For Ca3GeS (Imma), the strain along [010] under uniaxial stress giving a minimum direct gap of 1.191 eV within 0.006 eV is located with HSE06@PBE calculations in GPAW. Structures relaxed beforehand with r2SCAN were used. Only -4.5, -3, -1.5 and 0 % are supported as settings for new runs.

A first run is made at 0 %, giving 1.204 eV. A result above the target was obtained at the very first setting, which lay at one end of the range. Only one direction was therefore left open, and -3 % was run next, giving 1.142 eV. A run at -1.5 %, between -3 % and 0 % where the target lies, yields 1.175 eV. The target of 1.191 eV is bracketed by the adjacent settings -1.5 % and 0 %, neither of which is close enough. The best available result is therefore 1.204 eV, from 0 %. A straight line between the two results reaches 1.191 eV at approximately -0.7 %.